# Looking through crystals that contain germanium for the right maximum zone-centre phonon frequency without LO shift

This search goes through 13 crystals that contain germanium looking for a maximum zone-centre phonon frequency without LO shift of 253 cm⁻¹, within 20 cm⁻¹. We run PET-OMat-S in UPET on one candidate at a time. The mean atomic mass is already known for every candidate and is listed below.

```
candidate	mean atomic mass (u)
Hf2SiGeO8 (Cmm2)	48.81
CaMgSi2Ge2 (R3m)	44.30
Sc2GeTe2S2 (I-4m2)	68.84
WMoSi2Ge2 (Amm2)	80.20
TiVSi2Ge2 (F222)	50.04
PdPt5Ge3 (Amm2)	144.41
Zn4Si2GeSnN8 (P1)	38.82
PdPt3Si3Ge (Pm)	106.07
HfTi7Si7Ge (Pm)	48.92
ScVGe2 (Pmn2_1)	60.29
Hf3Ti2Ge3 (P6_3/mcm)	106.14
Ta4Si3Ge (Pmmm)	110.09
Ge5SnN8 (R-3m)	42.42
```

Among crystals that contain germanium, a higher mean atomic mass has mostly gone with a lower maximum zone-centre phonon frequency without LO shift in earlier results, so that is our guide here. Starting with Ge5SnN8, we get a maximum zone-centre phonon frequency without LO shift of 763 cm⁻¹. Too high. Going to a higher mean atomic mass, we tried Ta4Si3Ge (110.09 u) and got 380 cm⁻¹. A straight line through the last two results puts the target at a mean atomic mass of about 132.53 u. Of the candidates left, PdPt5Ge3 comes closest, with 144.41 u, and it gives 242 cm⁻¹. This is the one we were looking for, found after three runs.